Among 8 crystals that contain bismuth, we want one with a band gap of 4.9 eV, give or take 0.1 eV. The calculations use DD-RSH-CAM in VASP 6.6.1 and treat one candidate per run. Before these calculations, the structures had been relaxed with r2SCAN. For every candidate, the mean atomic mass is known beforehand and given below.

\begin{tabular}{lr}
\hline
candidate & mean atomic mass (u) \\
\hline
CdBiO3 (R3) & 73.88 \\
AlBiO3 (R3c) & 56.79 \\
BiO2 (C2/c) & 80.33 \\
LaAl2BiO6 (P4/mmm) & 49.78 \\
Li2TaBiO6 (R3) & 49.98 \\
Cd2BiSbO6 (R3) & 65.16 \\
CsBiTe2 (R-3m) & 149.27 \\
Ba2SrCaLi4Bi4 (C2/m) & 105.50 \\
\hline
\end{tabular}

In earlier results for crystals that contain bismuth, the band gap has mostly been smaller where the mean atomic mass is higher, so the mean atomic mass serves as a guide for picking candidates.

For the first candidate, Cd2BiSbO6, the calculation gives 3.6 eV.

The target lies above this result, so the search continues with LaAl2BiO6, which has a lower mean atomic mass of 49.78 u. It yields 4.9 eV.

That settles it after two runs: this crystal is the one we were looking for.